The pressure at which the minimum direct gap of LuYSi2O7 (C2) reaches 5.465 eV, within 0.004 eV, is sought by calculations with r2SCAN in VASP 6.6.1. All structures had previously been relaxed using PBEsol. Only the settings 0, 1.5, 3, 4.5 and 6 GPa are available for runs.

At 1.5 GPa, a value of 5.425 eV is obtained in the first run. This is too low, and one run does not show which way to go, so a second run is made at 3 GPa. It gives 5.448 eV. From a straight line through the two most recent results, the target is expected near 4.1 GPa. At 4.5 GPa, the closest available setting, 5.466 eV is obtained. This is within the tolerance, and the search ends after three runs.